Target minimum direct gap for Ge3N4 (Fd-3m): search over strain along [110] under uniaxial stress

Using VASP 6.6.1 with revTPSS, we vary the strain along [110] under uniaxial stress for Ge3N4 (Fd-3m) until its minimum direct gap comes to 1.649 eV, within 0.010 eV. The crystal structures had been relaxed with PBE before these calculations. Calculations can be done at -1, 0, +1 and +2 % only, which sets the resolution of the answer.

The first run, at +1 %, gives 1.789 eV. This is too high, and one run does not show which way to go. A second run at +2 % gives 1.649 eV. That meets the target of 1.649 eV within the tolerance. The search ends after two runs.